Strain along [010] under uniaxial stress needed for a target volume per atom of Sn2OF5 (C2/m)

This search varies the strain along [010] under uniaxial stress for Sn2OF5 (C2/m). The target volume per atom is 14.997 Å³, within 0.020 Å³. Each run is a calculation with PET-OMat-S in UPET. The choice of setting is limited to -2.4, -1.2, 0, +1.2 and +2.4 %.

Start at 0 %. The run gives 15.088 Å³. The value so far is too high. Since stretching a crystal usually gives it more volume, the next setting is -2.4 %. It gives 14.903 Å³. From the last two runs, a straight line puts the target at about -1.2 %. At -1.2 %, the closest setting, the run gives 14.992 Å³. This lies within the tolerance. The search is complete after three runs.